How the biaxial strain in the (10-10) plane is chosen to give ZnO (wurtzite) a wanted mean nearest-neighbour distance

At which biaxial strain in the (10-10) plane does the mean nearest-neighbour distance of ZnO (wurtzite) come to 1.9645 Å, within 0.0009 Å? This is found out here by a series of calculations with PET-OMAD-S, carried out in UPET. For this question, the settings at which runs can be carried out are -3, -2, -1 and 0 %, and no others.

A value of 1.9703 Å is found in the first run, which is made at 0 %.

The result obtained so far is too high. This can be corrected by using the fact that stretching a crystal usually moves its atoms apart. On that basis -1 % is chosen, giving 1.9647 Å. The difference from the target, 1.9645 Å, is now within the tolerance, so the search can be ended.